A target maximum zone-centre phonon frequency without LO shift among crystals that contain lutetium

The aim is to find, among 16 crystals that contain lutetium, a crystal whose maximum zone-centre phonon frequency without LO shift comes to 84.15 cm⁻¹ within 20.00 cm⁻¹. The maximum zone-centre phonon frequency without LO shift of one candidate at a time is calculated with SevenNet-0 in SevenNet. The known mean atomic masses of the candidates are given in the table that follows.

```
candidate  structure  mean atomic mass (u)
LuYAl2O6        Pmma                 41.38
LaLu2SbO6        R32                 70.66
LuYSc2O6       P-6m2                 44.98
PrLuSn6       P4/mmm                128.52
Lu3InO6           Pm                 73.57
LuMn2AlAs       I4mm                 77.35
LuGaAg2O4       C2/m                 65.55
LuScAl2O6     P4/mmm                 36.99
LaLuCu2O4       C2/m                 63.12
LuY2ScO6        P3m1                 49.37
La2LuY3O9       P3m1                 57.57
LaLuAl2O6      P-3m1                 46.38
LaLuSc2O6      P-3m1                 49.98
La2LuAlO6       P3m1                 57.58
LaLuAl2O6       Imm2                 46.38
La2LuYO6          Pm                 63.77
```

Earlier results for crystals that contain lutetium show that those with a higher mean atomic mass mostly have a lower maximum zone-centre phonon frequency without LO shift, and this guided the choice of candidates.

1. For LuMn2AlAs, the first crystal tried, the result is 358.75 cm⁻¹.
2. Being above the target, this calls for a higher mean atomic mass. The next candidate is therefore PrLuSn6, whose mean atomic mass of 128.52 u leads to 80.15 cm⁻¹.

That result matches the target of 84.15 cm⁻¹, so this crystal is the one that was sought.